### Matching a required change in volume per atom of Ag (bcc) through the pressure

This search looked for the pressure that gave Ag (bcc) a change in volume per atom of −6.632 %, within 0.300 %. The change in volume per atom was calculated with r2SCAN, using VASP. Runs were possible only at the settings 2.5, 5, 7.5 and 10 GPa, so the calculations were limited to these values.

At 7.5 GPa, the first calculation gave −6.051 %. The value was above the target. Since one run could not show the direction, a second run was made at 5 GPa, which gave −4.286 %. Since the last step went in the wrong direction, the next run was made on the other side, at 10 GPa, and gave −7.641 %. In the end no available setting worked. The target, −6.632 %, was between the values from 7.5 GPa and 10 GPa, and both missed the tolerance. The best of these was 7.5 GPa at −6.051 %. A linear fit between the two results suggested about 8.4 GPa.